This section determines the biaxial strain in the (10-10) plane at which the volume per atom of Ti3SiC2 (P6_3/mmc) reaches 12.296 Å³, within 0.040 Å³. The question is answered by calculations with r2SCAN in the unnamed plane-wave code. The set of permitted settings comprises 0, +1, +2 and +3 % and nothing beyond these.

An initial calculation at +2 % yields 12.374 Å³. The result so far is too high. The relation that stretching a crystal usually gives it more volume determines the side on which the search continues, and the calculation at 0 % yields 12.007 Å³. With the target bracketed by the runs at 0 % and +2 %, an intermediate setting of +1 % is tried, giving 12.189 Å³. The search ends without a setting that meets the tolerance. The target of 12.296 Å³ falls between the values obtained for +1 % and +2 %, two neighbouring settings, and the nearer result is that of +2 %, namely 12.374 Å³. Interpolating linearly between them gives an estimate of about +1.6 %.

The table that follows lists each run in the order in which it was made.

```
strain (%)  volume per atom (Å³)
2                         12.374
0                         12.007
1                         12.189
```